Among crystals of two elements, one crystal with the wanted band gap

Among 13 crystals of two elements, the search is for a crystal with a band gap of 3.5 eV, allowing 0.2 eV. Each candidate's band gap is computed in turn with HSE06 in the unnamed plane-wave code. The geometries were not optimised in these calculations but taken from an earlier relaxation with PBE. The table below gives the known mean atomic mass of every candidate.

```json
[
  {"candidate": "VN", "structure": "rock salt", "mean atomic mass (u)": 32.47},
  {"candidate": "Mg3P2", "structure": "Pn-3m", "mean atomic mass (u)": 26.97},
  {"candidate": "NdS", "structure": "rock salt", "mean atomic mass (u)": 88.15},
  {"candidate": "WN", "structure": "wurtzite", "mean atomic mass (u)": 98.92},
  {"candidate": "NiF2", "structure": "rutile", "mean atomic mass (u)": 32.23},
  {"candidate": "Cr3Te4", "structure": "C2/m", "mean atomic mass (u)": 95.20},
  {"candidate": "FeF2", "structure": "rutile", "mean atomic mass (u)": 31.28},
  {"candidate": "Hg2O", "structure": "Pn-3m", "mean atomic mass (u)": 139.06},
  {"candidate": "SnO2", "structure": "P6_222", "mean atomic mass (u)": 50.24},
  {"candidate": "MnF2", "structure": "rutile", "mean atomic mass (u)": 30.98},
  {"candidate": "GaAs", "structure": "NiAs type", "mean atomic mass (u)": 72.32},
  {"candidate": "Ge3N4", "structure": "Fd-3m", "mean atomic mass (u)": 39.13},
  {"candidate": "MgO", "structure": "P6_3mc", "mean atomic mass (u)": 20.15}
]
```

For crystals of two elements, earlier work suggests a general tendency: where the mean atomic mass is higher, the band gap is mostly smaller. The search makes use of this.

Calculated first, NdS has a band gap of 0.0 eV.

The last result lies below the target, which points to a crystal with a lower mean atomic mass. NiF2, at 32.23 u, produces 5.9 eV.

The target should lie near a mean atomic mass of 54.98 u, by a straight line through the last two results. SnO2 has 50.24 u, the nearest value left. The calculation gives 3.5 eV.

With this value close to 3.5 eV, the search has found its crystal after three runs.